Finding the pressure that gives Ga2CuAuO4 (P-6m2) a set lattice parameter c

We want the pressure at which the lattice parameter c of Ga2CuAuO4 (P-6m2) reaches 11.93 Å, within 0.01 Å. PET-OMat-S calculations in UPET 0.3.1 answer this. Our data set gives results at 0, 3, 6 and 9 GPa only.

We start at 0 GPa. The result is 12.01 Å. Here pressure usually shortens the lattice parameters. Our result is too high, so 3 GPa is the sensible next step. It yields 11.97 Å. Fit a straight line to the last two points. It predicts the target at about 6.0 GPa. At 6 GPa, the nearest setting, we obtain 11.93 Å. This is close enough. We end the search here.